At which share of Na replaced by Mg does the distance to the site's neighbours of NaAlSi (P4/nmm) come to 3.264 Å, within 0.003 Å? We answered this with PBEsol calculations in VASP. Only 0, 6.25, 12.5 and 25 % are available as settings for the runs.

Starting at 0 %, we obtain 3.311 Å. The first run, at one end of the range of settings, gave a value above the target. All remaining settings lay on one side of it. We therefore ran 6.25 % next, which gave 3.263 Å. The search stops here, since the result matches 3.264 Å within the tolerance.